Screening crystals of space group Amm2 by formation energy

The question is which of the 13 crystals of space group Amm2 reaches a formation energy of -0.755 eV/atom within 0.090 eV/atom. Each candidate gets its own calculation with PBEsol in VASP.

For all candidates the mean atomic mass is known in advance.

```
candidate        mean atomic mass (u)
Ti4Cr4CN7                       31.84
Cd2Ag2AsPO8                     48.17
Ca2GaSi                         44.49
NiPd5Si3                        75.01
WSiO5                           41.70
NiCu2Ag3Sb2                     94.11
NbCo4Ir2W                      112.11
Zn2CdHg5Se4S4                  105.64
Al2Ga2In4Sb3As5                 87.04
VCrB2                           31.14
Co3NiSi2                        48.61
AgAu2Pt3                       181.17
NbMoO5                          38.41
```

The candidates are crystals of space group Amm2. In earlier results for such crystals, a higher mean atomic mass mostly went with a higher formation energy. This rule guides the search.

1. The first calculation, for Cd2Ag2AsPO8, gives -1.299 eV/atom.
2. Since this falls short of the target, the search moves to a higher mean atomic mass. NiPd5Si3 has 75.01 u and gives -0.689 eV/atom.

This is the crystal that was sought. The search ends.